Here I try to find, out of 11 films with (010) faces, one whose ionisation energy is 5.883 eV within 0.080 eV. Each candidate is calculated separately with HSE06@PBE in GPAW. I used structures that had been relaxed beforehand with PBE. From earlier calculations, I already have the band gap for every candidate:

| candidate | crystal structure | film | band gap (eV) |
|---|---|---|---|
| AlGa2As2P(010) | Imm2 | 12.0 Å | 1.64 |
| Cd3Te2Se(010) | Imm2 | 6.9 Å | 2.16 |
| Mg3Zn2O5(010) | Immm | 8.6 Å | 4.03 |
| LaBO3(010) | P2_1/m | 7.7 Å | 6.10 |
| CaMgC4(010) | Cm | 7.4 Å | 4.11 |
| Zn3CdHg2Se6(010) | Cm | 6.3 Å | 2.06 |
| MgZnF4(010) | Cmmm | 13.5 Å | 6.38 |
| AlBN2(010) | Cm | 5.4 Å | 3.32 |
| GeSn2Te2Se(010) | P2_1/m | 4.3 Å | 1.26 |
| GaInS3(010) | Cm | 5.7 Å | 2.33 |
| BiSI(010) | Pnma | 8.3 Å | 2.88 |

My choice was guided by earlier results for films with (010) faces. In these, a larger band gap mostly comes with a higher ionisation energy. For MgZnF4(010), the first candidate, I get 10.201 eV. To bring the value down, I pick GeSn2Te2Se(010), with a smaller band gap (1.26 eV), and get 4.956 eV. The last two results, joined by a straight line, suggest a band gap of about 2.16 eV. I take Cd3Te2Se(010) (2.16 eV) as the nearest candidate left and get 5.906 eV. This is the crystal I was looking for.